We look for the biaxial strain in the (100) plane that brings the density of ZrPtS4 (P2/m) to 5.59 g/cm³ (tolerance 0.01 g/cm³), calculating with MACE-MPA-0+D3(BJ) in MACE. Runs are restricted to -1, 0, +1 and +2 %, and no other settings can be requested.

A first run at +2 % yields 5.53 g/cm³. The value so far is too low. Since stretching a crystal usually lowers its density, the next setting is +1 %, which gives 5.59 g/cm³. With this result inside the tolerance, the search is complete.